The question addressed here is which share of Al replaced by Ga gives TiAl3O6 (R3) a formation energy of −2.9404 eV/atom, to within 0.0400 eV/atom. Runs are carried out with SevenNet-l3i5 in SevenNet 0.13.0. Only the settings 0, 33.3, 66.7 and 100 % are available for these runs.

A first calculation at 66.7 % returns −2.3254 eV/atom. The value is too high. With only one point there is no indication of direction, so a second run follows at 100 %, giving −2.0348 eV/atom. The change was in the wrong direction. A run on the opposite side, at 33.3 %, gives −2.6133 eV/atom. The last step went the right way but not far enough, so the next run is at 0 %, further on. It gives −2.9131 eV/atom. The result is within tolerance, which concludes the search.

The following table sets out all of the runs above, in the order in which they were performed.

| share replaced (%) | formation energy (eV/atom) |
|---|---|
| 66.7 | −2.3254 |
| 100 | −2.0348 |
| 33.3 | −2.6133 |
| 0 | −2.9131 |